### Matching a target electronic permittivity among crystals of three elements

The task is to find, among 8 crystals of three elements, one with an electronic permittivity of 3.18 ± 0.10. Candidates are calculated one by one with PBEsol in VASP. Earlier calculations give the band gap for each candidate. They are listed below.

| candidate | structure | band gap (eV) |
|---|---|---|
| Hf2GeO6 | P-3m1 | 2.183 |
| ScInO3 | R32 | 2.837 |
| K2Na3Cl5 | I4/mmm | 4.811 |
| Sc2Si2O7 | C2/m | 4.392 |
| YAlO3 | Imma | 4.341 |
| AlHO2 | Pmn2_1 | 6.032 |
| Mg2TeSe | P-4m2 | 1.882 |
| RbMgF3 | cubic perovskite | 7.150 |

Earlier results on crystals of three elements give a trend. Where the band gap is larger, the electronic permittivity is mostly lower. The choice of candidate follows it. The search starts with Hf2GeO6. The result is 5.86. That is too high. The next candidate has a larger band gap. It is AlHO2, at 6.032 eV, and it gives 3.24. This crystal matches the target. The search ends after two runs.